At which share of P replaced by Sb does InP (zinc blende) reach a shear modulus of 17.9 GPa, within 0.4 GPa? We determine this by MACE-MPA-0 calculations with MACE. No settings other than 0, 25, 50, 75 and 100 % can be used for a run.

We begin with 25 %, which yields 23.2 GPa. That is too high. With one run we cannot tell which way to go, so a second run is made at 50 %. It gives 19.1 GPa. The last step went the right way but not far enough. We go further, to 75 %, and obtain 17.9 GPa. Since this value is within the tolerance, we stop here, after three runs.